Screening crystals of space group Pmm2 that contain phosphorus for a target minimum direct gap

We search 8 crystals of space group Pmm2 that contain phosphorus for one with a minimum direct gap of 0.27 eV, give or take 0.05 eV, running PBE in CP2K for one candidate at a time. The table lists the formation energy of every candidate, taken from earlier calculations.

| candidate | formation energy (eV/atom) |
|---|---|
| Al4SbAsP2 | -0.4600 |
| Al7GaAs4P4 | -0.5602 |
| GaIn3AsP3 | -0.2908 |
| Al2In4As3P3 | -0.3122 |
| Al4As3P | -0.5164 |
| Al2In2As3P | -0.3774 |
| Al2In2Sb3P | -0.1926 |
| AlGaSbP | -0.2922 |

Among crystals of space group Pmm2 that contain phosphorus, a higher formation energy mostly goes with a smaller minimum direct gap, according to earlier results. The search uses this to pick candidates. First candidate: Al2In2As3P. Its minimum direct gap comes out at 0.64 eV. That is too high, so we move to a crystal with a higher formation energy: GaIn3AsP3, at -0.2908 eV/atom. It gives 0.15 eV. From the last two results, a straight line places the target at a formation energy of about -0.3120 eV/atom. Al2In4As3P3, with -0.3122 eV/atom, lies closest and yields 0.44 eV. The result lies above the target. Next is AlGaSbP, whose formation energy is higher (-0.2922 eV/atom), and it yields 0.34 eV. The search stops here after four runs. The results so far and the search rule put the wanted formation energy between -0.2922 eV/atom and -0.2908 eV/atom, but none of the untried candidates falls in that range. The closest result is 0.34 eV for AlGaSbP.